**Crystals that contain hafnium screened for band gap**

Which of 10 crystals that contain hafnium has a band gap of 2.99 eV, within 0.20 eV? The band gap is calculated with PBE in VASP, one candidate at a time. The geometries used here were relaxed with PBEsol first.

Each candidate's mean atomic mass is already available. The table shows it:

| candidate | mean atomic mass (u) |
|---|---|
| ZrHfAl2Pd2 (P-62m) | 89.42 |
| HfTiSi6O16 (C2) | 27.12 |
| BaSrHf2O6 (Amm2) | 67.79 |
| Hf2SiSnO8 (I-4m2) | 52.65 |
| HfGe3O8 (C2/m) | 43.70 |
| Sr2ZrHfO6 (Amm2) | 54.09 |
| ZrHfSi2 (P2_1/c) | 81.47 |
| HfTaSiC (R3m) | 99.88 |
| Hf3As2 (C2/m) | 137.06 |
| K2HfF6 (C2/c) | 41.19 |

For crystals that contain hafnium, mean atomic mass and band gap mostly move in opposite directions in earlier results. A higher mean atomic mass thus points to a smaller band gap. This rule is limited to crystals that contain hafnium. We start with HfTiSi6O16, which gives 4.51 eV. Too high. Next comes Hf2SiSnO8, whose mean atomic mass is higher at 52.65 u. Its result is 3.59 eV. A linear estimate from the last two results points to a mean atomic mass of about 69.30 u. The closest candidate left is BaSrHf2O6, with 67.79 u. Its result is 2.89 eV. Its result lies within the tolerance of the target value, 2.99 eV. This crystal is the one sought.